**Reaching a target surface energy in VSi2 (P6_422) by adjusting the thickness of a film with (0001) faces**

This section asks what thickness of a film with (0001) faces brings the surface energy of VSi2 (P6_422) to 2.409 J/m². A tolerance of 0.002 J/m² applies, and the calculations use PBEsol in VASP 6.6.1. The accessible settings are limited to 4.2, 6.3, 8.4 and 10.6 Å.

Starting at 4.2 Å, the calculation returns 2.342 J/m².

The opening run, at an outermost setting, returned a value below the target. All remaining candidates lie on one side of it. The search continues with 6.3 Å, which gives 2.405 J/m².

The direction was correct, but the step was too short. The search continues at 8.4 Å, which yields 2.409 J/m².

This lies within the tolerance of the target, and the search ends.